# Selecting one of the crystals of two elements by minimum direct gap

Which of 13 crystals of two elements has a minimum direct gap of 6.85 eV, within 0.10 eV? I calculated the minimum direct gap with PBE+D3 in GPAW 26.7.0, one candidate at a time. The structures used here were relaxed beforehand with PBE+D3(BJ).

The mean atomic mass of each candidate is already known and is listed below.

```
candidate         mean atomic mass (u)
Sb2Se3 (Pnma)                     96.1
BeCl2 (Ibam)                      26.6
InSe (C2/m)                       96.9
Sb2Te3 (Pnma)                    125.3
BeI2 (Ibam)                       87.6
PbO (Pbcm)                       111.6
AuBr (P4_2/ncm)                  138.4
Sb2S3 (Pnma)                      67.9
GaSe (R3m)                        74.3
CdCl2 (fluorite)                  61.1
InSe (R3m)                        96.9
As2Te3 (C2/m)                    106.5
CdCl2 (P-4m2)                     61.1
```

I relied on a trend seen in earlier results for crystals of two elements: where the mean atomic mass is higher, the minimum direct gap mostly falls. My first calculation was for Sb2Te3. The result is 0.44 eV. Since the result is too low, the next candidate has a lower mean atomic mass. I chose BeCl2 (26.6 u), which gives 6.78 eV. This is the crystal sought, with a value that matches 6.85 eV within the tolerance.